We want to know at what biaxial strain in the (10-10) plane the volume per atom of In4Se3S3 (R32) comes to 23.831 Å³, give or take 0.050 Å³. To find out, we run PET-MAD-S 1.6 in UPET 0.3.1. The settings we are able to run are -3.6, -2.4, -1.2 and 0 %, and no others.

The first setting is 0 %, which gives 23.972 Å³.

A value that is too high has to be corrected, and because stretching a crystal usually gives it more volume, the correction means going to -1.2 %. That run gives 23.709 Å³. No available setting hits the target. The settings -1.2 % and 0 % are neighbours, and 23.831 Å³ falls between their results without either coming close enough. The best we have is -1.2 %, which gives 23.709 Å³. Interpolating linearly between them, the target would be reached at about -0.6 %.